I want to find, among 17 crystals that contain tantalum, one with a density of states near the Fermi level of 0.597 states/eV per atom, within 0.020 states/eV per atom. I compute the candidates one after another with PBEsol in GPAW. Before these calculations, I had relaxed the crystal structures with r2SCAN. The mean atomic mass is already known for each candidate:

| candidate | mean atomic mass (u) |
|---|---|
| HfTaNb2C4 (Cmmm) | 74.16 |
| Ta2Se5 (Cmmm) | 108.11 |
| TaAg (P4/nmm) | 144.41 |
| Ta4Nb2N3 (Cm) | 105.74 |
| TaAlW4Mo2 (P4/mmm) | 141.90 |
| TaNb2VC2 (Cm) | 73.62 |
| Ti2TaPd3Ge3 (Amm2) | 90.43 |
| TaNb2C3 (Immm) | 67.13 |
| TiTa2WSi4 (Pmm2) | 88.24 |
| ZrTiTa2Si2 (Amm2) | 92.86 |
| TaSiC2 (P6_3mc) | 58.26 |
| Zr3TaGe2C2 (Cmm2) | 77.99 |
| TaN (NiAs type) | 97.48 |
| ZrHfTa2Si4 (Pmm2) | 92.99 |
| Ta2Co (I4/mcm) | 140.28 |
| TaSiC2 (P3m1) | 58.26 |
| Ta3Al5 (Pmmm) | 84.72 |

Earlier results for crystals that contain tantalum show that those with a higher mean atomic mass mostly have a higher density of states near the Fermi level. I use this to guide the choice of the next candidate.

My first calculation is for ZrHfTa2Si4. It gives 0.460 states/eV per atom. Since the result falls short of the target, I choose Ta2Se5, with a higher mean atomic mass of 108.11 u. It yields 0.598 states/eV per atom. That matches the target of 0.597 states/eV per atom within the tolerance, and I stop after two runs.